## Biaxial strain in the (0001) plane needed for a target mean nearest-neighbour distance of Sc3GaO6 (R3)

This search varies the biaxial strain in the (0001) plane for Sc3GaO6 (R3). The target mean nearest-neighbour distance is 1.9947 Å, within 0.0020 Å. Each run is a calculation with PBEsol in VASP 6.6.1. Runs are possible only at -2, -1, 0, +1 and +2 %.

At 0 %, the first run gives 2.0086 Å.

The value so far is too high. Since stretching a crystal usually moves its atoms apart, the next setting is −1 %. It gives 1.9985 Å.

The step helped, but more is needed. At −2 %, the run gives 1.9890 Å.

The search ends without a match. The target 1.9947 Å lies between the results for −2 % and −1 %. These are neighbouring settings. Both results miss the tolerance. Setting −1 % comes closest, at 1.9985 Å. Linear interpolation gives about −1.4 %.